The task is to find the biaxial strain in the (001) plane that gives PbTiO3 (P4mm) a band gap of 3.156 eV, to within 0.010 eV. The runs use G0W0@PBE in ABINIT. The structures used here had first been relaxed with PBEsol. Calculations are available only at the following settings: -3, -1.5, 0, +1.5 and +3 %.

Starting at 0 %, the run gives 3.233 eV. The result exceeds the target. A second run at -1.5 %, needed to find the direction, yields 3.333 eV. Drawing a straight line through the last two results puts the target near +1.2 %. At the nearest setting, +1.5 %, the result is 3.150 eV. Here the result meets the tolerance, and the search ends.